# Finding the pressure that gives ScAl3 (Cu3Au type) its target lattice parameter a

The question for ScAl3 (Cu3Au type) is at which pressure its lattice parameter a reaches 3.96 Å, within 0.01 Å. We answer it with PET-MAD-S 1.6 calculations in UPET. We can run the calculations at 0, 2.5, 5 and 10 GPa and at no other settings.

First up is 0 GPa, giving 4.10 Å. So far the result is too high. We know that pressure usually shortens the lattice parameters, so that points to 5 GPa as the next setting. It gives 4.03 Å.

The straight line through the two most recent runs hits the target around 10.0 GPa. At 10 GPa, the nearest available setting, we get 3.96 Å. That result is within the tolerance, which wraps up the search after three runs.